Which of 13 crystals of space group R-3m reaches a maximum zone-centre phonon frequency without LO shift of 432.0 cm⁻¹? A deviation of up to 20.0 cm⁻¹ is accepted. The candidates are calculated one after the other, using SevenNet-0 in SevenNet. The bulk modulus of each candidate is known from earlier calculations. The values are listed below.

| candidate | bulk modulus (GPa) |
|---|---|
| In4C3 | 133.75 |
| MgPtO2 | 91.63 |
| Al2Fe5 | 140.86 |
| Ge2SeS | 57.27 |
| ScHfC2 | 216.07 |
| Ga5Co2Ru3 | 182.70 |
| Ta4NbC5 | 308.82 |
| VNi4Si10 | 140.24 |
| Ti3Nb2N5 | 268.51 |
| CaZr4O8 | 62.25 |
| LiScF4 | 58.82 |
| Al5Ag2 | 85.96 |
| AlAu | 116.62 |

For crystals of space group R-3m, earlier results link the bulk modulus to the maximum zone-centre phonon frequency without LO shift. A higher bulk modulus mostly means a higher maximum zone-centre phonon frequency without LO shift. Candidates are chosen accordingly.

Ta4NbC5 is calculated first. It gives 610.5 cm⁻¹.

Since the value is too high, ScHfC2 follows. Its bulk modulus of 216.07 GPa is lower. The calculation gives 749.3 cm⁻¹.

The rule of thumb fails for ScHfC2. Its result lies further from the target. Other factors besides the bulk modulus matter. Since the value is too high, CaZr4O8 follows. Its bulk modulus of 62.25 GPa is lower. The calculation gives 433.8 cm⁻¹.

This crystal is the one sought. The search ends after three runs.